We want to find the biaxial strain in the (001) plane at which WO3 (ReO3 type) has a density of 6.89 g/cm³, within 0.01 g/cm³. The runs are done with PBE in SIESTA. Keep in mind that calculations are available only at -1, -0.5, 0, +0.5 and +1 %, so the answer has to be one of these settings.

At 0 %, the first calculation yields 6.83 g/cm³. So far the result is too low. Recall that stretching a crystal usually lowers its density. Following that, we try −0.5 % next and obtain 6.89 g/cm³. This is within the tolerance, so the search stops here.